### Search over strain along [010] under uniaxial stress for a target Fermi velocity in NiCu (C2/m)

Calculations with LDA in VASP 6.6.1 were run to find the strain along [010] under uniaxial stress that brings the Fermi velocity of NiCu (C2/m) to 2.420 ×10⁵ m/s, within 0.007 ×10⁵ m/s. Calculations can only be run at -2.4, -1.2, 0, +1.2 and +2.4 %.

At 0 %, the first run gives 2.404 ×10⁵ m/s.

One run leaves the direction open, and the value is too low. The second run, at +1.2 %, gives 2.369 ×10⁵ m/s.

As the last step led away from the target, −1.2 % is tried next, giving 2.439 ×10⁵ m/s.

No setting reaches the target. The results for the neighbouring settings −1.2 % and 0 % lie on either side of 2.420 ×10⁵ m/s, but neither is within the tolerance. Closest is 0 %, at 2.404 ×10⁵ m/s. A straight line between the two results crosses 2.420 ×10⁵ m/s at about −0.5 %.